Calculations with PBE in VASP determine at which pressure the density of Na4PNF2 (P3m1) comes to 2.37 g/cm³ within 0.03 g/cm³. The available settings are limited to 0, 3, 6 and 9 GPa.

Our starting point is 0 GPa, with a result of 2.14 g/cm³. We know that pressure raises the density. As the present value is too low, the search continues with 6 GPa and obtains 2.52 g/cm³.

The last two runs define a straight line that meets the target at about 3.6 GPa. We therefore calculate at 3 GPa, the nearest option, which gives 2.36 g/cm³. This satisfies the tolerance, and the search concludes.